This section describes a search among 11 crystals of four elements for a minimum direct gap of 0.986 eV, with a tolerance of 0.100 eV. Calculations are performed with LDA in GPAW, one candidate at a time.

Earlier calculations provide the formation energy for each candidate. These values are collected below.

```json
[
  {"candidate": "K2HfWF12 (Cmmm)", "formation energy (eV/atom)": -3.27},
  {"candidate": "Ba4ZrSnO8 (C2/m)", "formation energy (eV/atom)": -3.08},
  {"candidate": "AlGaInP3 (P3m1)", "formation energy (eV/atom)": -0.39},
  {"candidate": "Ge2PbTe2Se (P3m1)", "formation energy (eV/atom)": -0.22},
  {"candidate": "LaLuSc2O6 (P-3m1)", "formation energy (eV/atom)": -3.79},
  {"candidate": "La2LuNbO7 (Ama2)", "formation energy (eV/atom)": -3.66},
  {"candidate": "KLaZr2O6 (I-42m)", "formation energy (eV/atom)": -3.57},
  {"candidate": "La2TiRuO6 (Fm-3m)", "formation energy (eV/atom)": -3.07},
  {"candidate": "ScNbCo2Bi2 (R3m)", "formation energy (eV/atom)": -0.42},
  {"candidate": "MgBeSi2As4 (I-4)", "formation energy (eV/atom)": -0.21},
  {"candidate": "AlCdS2Cl (P2/m)", "formation energy (eV/atom)": -0.87}
]
```

The choice of candidates is guided by earlier results for crystals of four elements, in which a higher formation energy mostly goes with a smaller minimum direct gap. A first calculation is made for KLaZr2O6, yielding 3.817 eV. This result is above the target, so a crystal with a higher formation energy is taken next: MgBeSi2As4, whose formation energy is -0.21 eV/atom. It gives 1.017 eV. The target is thereby met within the tolerance, and this crystal is taken as the one looked for.